For MgGeN2 (P3m1), the task is to locate the biaxial strain in the (0001) plane that gives a minimum optical phonon frequency of 157.12 cm⁻¹, with a tolerance of 0.60 cm⁻¹. The runs are done with PBEsol in VASP. The calculations can only be run at the following settings: 0, +1, +2 and +3 %.

Our first run is at 0 %. It gives 153.93 cm⁻¹. Since the first run, made at the end of the range, gave a value that was too low, every setting that could raise it lies on the same side. We take +1 % next and find 157.46 cm⁻¹. With this value inside the tolerance, the search is complete after two runs.